The target is a volume per atom of 15.54 Å³ for Pd2As (Cmc2_1), within 0.02 Å³, and the setting to be found is the biaxial strain in the (001) plane. All runs use r2SCAN in VASP. Only the settings -1.5, -0.75, 0, +0.75 and +1.5 % can be used for the calculations.

Starting at 0 %, the calculation gives 15.73 Å³. The value so far is too high. Since stretching a crystal usually gives it more volume, the next run moves to -0.75 %, which gives 15.61 Å³. The straight line through the last two points crosses the target at about -1.19 %. Running at -1.5 %, the closest available setting, gives 15.50 Å³. Between -1.5 % and -0.75 %, two adjacent settings, the result passes through 15.54 Å³, yet neither setting lands within the tolerance. The closest result is 15.50 Å³, from -1.5 %. A linear estimate places 15.54 Å³ at roughly -1.23 %.